The question was which of 14 films that contain gallium would give an ionisation energy of 5.17 eV, with a tolerance of 0.10 eV. Candidates were calculated one after the other with LDA in GPAW 26.7.0. Structural relaxation had been carried out earlier with PBE, and the relaxed structures were used as given.

For each candidate, the band gap was available from previous calculations. These values are listed here.

```
candidate	crystal structure	film	band gap (eV)
ScAlGaN3(010)	Imm2	6.6 Å	1.8
AlGaSbP(11-20)	R3m	8.3 Å	0.9
GaAs(110)	–	10 Å, As at the surface	0.8
Ga4SbAsP2(11-20)	–	8 Å, As at the surface	1.2
GaInP2(100)	Pmn2_1	4.0 Å	1.9
GaAlP2(11-20)	P3m1	9.7 Å	1.6
GaSb(110)	zinc blende	11.0 Å	0.4
CaGa2Sb2(11-20)	R-3m	8.7 Å	0.2
AlGaWO6(100)	P-42_1m	9.2 Å	1.3
AlGaIn2P4(11-20)	P3m1	10.1 Å	1.4
GaIn2AsP2(100)	Imm2	4.2 Å	1.8
Ga2O3(0001)	R-3c	9.1 Å	2.6
Ga4BiSbP2(11-20)	–	8 Å, Bi at the surface	0.9
Ga3As2N(100)	Imm2	7.6 Å	1.1
```

For films that contain gallium, earlier results had shown that the band gap and the ionisation energy mostly rose together, with a larger band gap giving a higher ionisation energy. We relied on this when choosing.

First, Ga2O3(0001) was calculated, giving an ionisation energy of 7.21 eV. With the result too high, we chose AlGaWO6(100), whose band gap of 1.3 eV was smaller. Its calculation gave 7.86 eV. Against expectation from the rule of thumb, the value for AlGaWO6(100) moved away from the target, so other factors besides band gap played a part. The search was continued. With the result too high, we chose CaGa2Sb2(11-20), whose band gap of 0.2 eV was smaller. Its calculation gave 4.10 eV. The last two results, joined by a straight line, suggested a band gap of about 0.5 eV. The next run was therefore for GaSb(110), at 0.4 eV, and gave 4.74 eV. With the result too low, we chose GaAs(110), whose band gap of 0.8 eV was larger. Its calculation gave 5.17 eV. This was the crystal in question, found after five runs.